The pressure at which Ge2Sn3C9 (R3m) reaches a given lattice parameter a

Let us ask at what pressure the lattice parameter a of Ge2Sn3C9 (R3m) equals 3.0017 Å, allowing a tolerance of 0.0006 Å. The answer comes from calculations with rev-vdW-DF2, made in VASP 6.6.1. Calculations are available only at the following settings: 0, 0.5, 1 and 1.5 GPa.

The search starts at 1.5 GPa, where the calculation gives 2.9983 Å.
The value so far is too low. Since pressure usually shortens the lattice parameters, the next setting lies on the side that corrects this, and it is 1 GPa. It gives 3.0019 Å.
That is within the tolerance, and the search stops here.